The maximum zone-centre phonon frequency without LO shift of SiGe3 (P3m1) and the biaxial strain in the (0001) plane needed to hit the target

To see where the maximum zone-centre phonon frequency without LO shift of SiGe3 (P3m1) comes to 423.1 cm⁻¹ within 1.0 cm⁻¹, I varied the biaxial strain in the (0001) plane and calculated each case with Tersoff in LAMMPS 22 Jul 2025. Runs are possible only at -1.2, 0, +1.2 and +2.4 %.

The first calculation was at 0 %. It came out at 434.9 cm⁻¹.

That is too high, and from one run I couldn't tell which way to go, so I tried -1.2 % next. It gave 444.1 cm⁻¹.

A linear estimate from the two latest runs gives about +1.5 %. The nearest available setting is +1.2 %, and there the result was 429.4 cm⁻¹.

The last two runs, joined by a straight line, point to about +2.2 %. I went with +2.4 %, the closest I could do, which gave 423.4 cm⁻¹.

That falls within the tolerance, so I did not need further runs. It took four runs in all.